The aim here is to find the biaxial strain in the (001) plane at which K2WCl6 (Fm-3m) has an in-plane stress of -0.26 GPa, give or take 0.02 GPa, using calculations with r2SCAN in VASP. The calculations can only be run at a fixed set of settings, however: -1, -0.5, +0.5 and +1 %.

At +0.5 %, the starting point, the result is 0.11 GPa. Because more stretching needs more tensile stress, a value that is too high points towards -1 %. Running that setting yields -0.27 GPa. The result is within the tolerance, so the search finishes after two runs.